At which strain along a shortest lattice vector under uniaxial stress does the band gap of Sn3PbO4 (single layer) reach 2.501 eV, to within 0.007 eV? Calculations with PBEsol in GPAW answer the question. The available runs cover -1.2, 0, +1.2 and +2.4 % and nothing in between.

Starting from 0 %, the calculation gives 2.523 eV. The result lies above the target, and one run cannot tell whether to raise or lower the setting. A second run at +2.4 % probes this and gives 2.458 eV.

The last two results, joined by a straight line, suggest about +0.8 %. At +1.2 %, the nearest setting on offer, the value is 2.488 eV. The search ends without a match. The target, 2.501 eV, falls between the results for 0 % and +1.2 %, two adjacent settings, yet both miss it by more than the tolerance. The nearest result is 2.488 eV, from +1.2 %. Drawing a straight line between the two results puts the target at roughly +0.8 %.